Searching over biaxial strain in the (110) plane for a target in-plane stress in W3MoO12 (P4/mmm)

The aim here is to find the biaxial strain in the (110) plane that gives W3MoO12 (P4/mmm) an in-plane stress of 9.566 GPa, within 1.000 GPa. I ran the calculations with PBEsol in VASP. Runs can be done at -2.4, -1.2, +1.2 and +2.4 % and at no other setting.

My first run was at -1.2 %. It gave -5.552 GPa.

The current value is too low. More stretching needs more tensile stress, so I chose +2.4 % as the next setting. It gave 9.630 GPa.

Since this lies within the tolerance, no further runs were needed. The search took two runs in total.

Interpolating between the runs, I estimate that exactly 9.566 GPa would be reached at about +2.38 %.